**Selection of a crystal by elastic constant C11 from crystals that contain aluminium**

Which of 10 crystals that contain aluminium comes to an elastic constant C11 of 62.6 GPa, within 6.0 GPa, was determined through successive PET-MAD-S 1.6 calculations in UPET 0.3.1, one candidate per run.

The table below lists the candidates together with their formation energy, taken from earlier calculations.

```
candidate  structure  formation energy (eV/atom)
Ta3Al3C5    P6_3/mmc                       -0.44
NbAl6W        P4/mmm                       -0.34
NaAlGa3       P6/mmm                       -0.01
Al4P3N           R3m                       -0.70
Al3As2P        I-4m2                       -0.65
LiAlPI        P6_3mc                       -0.23
AlGaIn4P6       P3m1                       -0.42
V2Al          I4/mmm                       -0.20
Al2GaH9        P-3m1                        0.09
Al4Bi3As       P-4m2                       -0.11
```

For crystals that contain aluminium, earlier calculations indicate that the elastic constant C11 is mostly lower where the formation energy is higher. The search made use of this. The first candidate is Al4Bi3As, whose elastic constant C11 comes out as 92.1 GPa. The result lies above the target, and the search moves to a higher formation energy. For NaAlGa3 (-0.01 eV/atom) the calculation yields 61.3 GPa. This crystal is therefore the one that was sought, and the search ended there.